# Screening crystals that contain gallium for a given transverse speed of sound

Calculations with PBEsol in VASP search 11 crystals that contain gallium for a transverse speed of sound of 1.492 km/s, within 0.200 km/s. One candidate is calculated at a time.

The mean atomic mass is already available for each candidate. It is shown in the table.

```
candidate	structure	mean atomic mass (u)
Ga4Sb3P	Pmm2	84.4
Sr2TaGaO6	Fm-3m	52.2
GaIn2Bi3	I-4m2	154.4
GaAlN2	P-4m2	31.2
GaB2N3	Imm2	22.2
GaB2PN2	I-4m2	25.1
Ga3InAs4	P-4m2	78.0
Al2GaBi2P	Imm2	95.4
GaAlSb2	P3m1	85.1
Ga5InN6	P4/mmm	45.6
Mn3GaN	Pm-3m	49.7
```

Earlier results for crystals that contain gallium show that those with a higher mean atomic mass mostly have a lower transverse speed of sound. This trend guided the choice of candidates.

The first calculation, for Ga5InN6, gives 4.196 km/s. The value is too high. The search moves to a higher mean atomic mass. GaAlSb2, with 85.1 u, gives 2.444 km/s. A straight line through the last two results puts the target at a mean atomic mass of about 106.6 u. Of the remaining candidates, Al2GaBi2P comes nearest, with 95.4 u. It gives 2.189 km/s. The result is too high. The next crystal, GaIn2Bi3, has a higher mean atomic mass of 154.4 u. It yields 1.446 km/s. This is the crystal that was looked for. No further crystals were checked.